Among 9 films with (110) faces that contain selenium, one with an ionisation energy within 0.050 eV of 5.975 eV is sought. Calculations are performed with LDA in GPAW for a single candidate at a time. The geometries were taken from an earlier relaxation with PBE.

Earlier calculations provide the band gap for every candidate, as given in the following table.

| candidate | crystal structure | film | band gap (eV) |
|---|---|---|---|
| AlCuSe2(110) | I-42d | 10.0 Å | 1.22 |
| SiSe2(110) | I-42d | 8.5 Å | 1.80 |
| InCuSe2(110) | I-42d | 4.2 Å | 1.18 |
| Pb5Se3S2(110) | C2/m | 4.1 Å | 0.62 |
| ZnSe(110) | zinc blende | 6.1 Å | 1.76 |
| Hg3TeSe2(110) | – | 7 Å, Se at the surface | 0.48 |
| GaCuSe2(110) | I-42d | 8.0 Å | 0.94 |
| Si5Se2S8(110) | – | 10 Å, Se at the surface | 2.03 |
| Pb2SeS(110) | P4mm | 18.4 Å | 0.87 |

In earlier results for films with (110) faces that contain selenium, the crystals with a larger band gap mostly also have a higher ionisation energy. The search makes use of this. Si5Se2S8(110) is calculated first. Its ionisation energy is 6.133 eV. As the result exceeds the target, the next candidate should have a smaller band gap. SiSe2(110), at 1.80 eV, is chosen and yields 6.345 eV. The result for SiSe2(110) moved away from the target, contrary to the rule of thumb. The band gap is evidently not the only factor, and the search continues. Since the result is too high, the search moves to a smaller band gap. The candidate AlCuSe2(110), whose band gap is 1.22 eV, gives 5.609 eV. The value is below the target. A larger band gap is therefore sought, and ZnSe(110) (1.76 eV) is calculated next, giving 5.949 eV. The search among the crystals is therefore complete, with this crystal meeting the target of 5.975 eV.